**Control of density in ZrHfN2 (P-6m2) by strain along [1-100] under uniaxial stress**

For ZrHfN2 (P-6m2), the strain along [1-100] under uniaxial stress is varied until the calculated density equals 10.76 g/cm³ within 0.01 g/cm³. All runs use PET-OMAD-S in UPET. Calculations are available only at the following settings: -2.25, -1.5, -0.75 and 0 %.

A first calculation at 0 % yields 10.72 g/cm³. The value so far is too low. Since stretching a crystal usually lowers its density, the next run uses −0.75 %, which gives 10.76 g/cm³. The result is close enough to the target, and the search stops after two runs.